To find which of 12 crystals of space group R3m that contain carbon has a Sommerfeld coefficient of 1.178 mJ/(K²·mol of atoms) within 0.030 mJ/(K²·mol of atoms), candidates are calculated one at a time with PBEsol+DMFT in w2dynamics. The geometries come from an earlier relaxation with r2SCAN. The DMFT results are for the paramagnetic state at 600 K. Earlier calculations give the maximum instantaneous d-shell moment of each candidate, as listed below.

| candidate | max. instantaneous moment of a d shell (μB) |
|---|---|
| TaNbCN | 1.639 |
| TiWSiC | 1.569 |
| ZrTiCN | 1.471 |
| HfTiCN | 1.478 |
| VSiC2 | 1.695 |
| ZrNbCN | 1.641 |
| MoSiC2 | 1.750 |
| Zr2Ti2CN3 | 1.441 |
| TiVCN | 1.756 |
| TaMoCN | 1.730 |
| TiTaCN | 1.503 |
| Nb2GaC | 1.693 |

In earlier results for crystals of space group R3m that contain carbon, maximum instantaneous d-shell moment and Sommerfeld coefficient have mostly risen together, a larger maximum instantaneous d-shell moment going with a larger Sommerfeld coefficient. This helps decide which candidate to try. For the first candidate, TaMoCN, the result is 0.932 mJ/(K²·mol of atoms). That is too low, so a crystal with a larger maximum instantaneous d-shell moment comes next: TiVCN, whose maximum instantaneous d-shell moment is 1.756 μB. It gives 1.223 mJ/(K²·mol of atoms). Joining the last two results with a straight line points to a maximum instantaneous d-shell moment of roughly 1.752 μB. Of those left, MoSiC2, at 1.750 μB, is nearest. It gives 0.957 mJ/(K²·mol of atoms). The search ended without a match. Judging by the results so far and the rule that guided the search, the wanted crystal should have a maximum instantaneous d-shell moment between 1.750 μB and 1.756 μB, but none of the untried candidates falls in that range. The closest result was that of TiVCN, at 1.223 mJ/(K²·mol of atoms).